Question: which of 12 crystals that contain zinc has an effective hole mass of 0.54 mₑ, within 0.06 mₑ? Effective hole mass was calculated one candidate at a time with PBEsol in VASP 6.6.1. The table lists the minimum direct gap for each candidate, from previous calculations.

```
candidate    structure  minimum direct gap (eV)
Mg3Zn4O7          Imm2                    1.548
Zn3AlGaO6          R3m                    1.281
Zn2HgS3          I-4m2                    0.885
ZnPbS2            Pmmn                    1.064
ZnBeCdTe3         P3m1                    1.154
ZnCdSe2         P6_3mc                    0.622
Zn2Cd2TeSe3         Pm                    0.683
ZnSi2SnO7           C2                    3.187
Zn2BeSeS2         Imm2                    2.553
CaZn3SeS3         P3m1                    1.667
Mg4ZnSnO6         P2/m                    1.333
ScZn4AlO7     P6_3/mmc                    1.811
```

In crystals that contain zinc, the minimum direct gap and effective hole mass have mostly moved together in earlier results: a larger minimum direct gap, a larger effective hole mass. That is used to pick the next candidate.

I started with Zn2Cd2TeSe3. Result: 0.19 mₑ. Too low. Moving to a larger minimum direct gap, I ran ZnBeCdTe3 (minimum direct gap 1.154 eV) and got 0.25 mₑ. Below target, so the next candidate has a larger minimum direct gap: Mg3Zn4O7 at 1.548 eV. It gives 1.18 mₑ. From a straight-line estimate the target should lie at a minimum direct gap of about 1.277 eV. Next is Zn3AlGaO6 (1.281 eV), giving 1.07 mₑ. Nothing found. Going by the data collected and the rule the search follows, the window for minimum direct gap is 1.154 eV to 1.281 eV, and no remaining candidate sits inside it. The nearest value came from ZnBeCdTe3: 0.25 mₑ.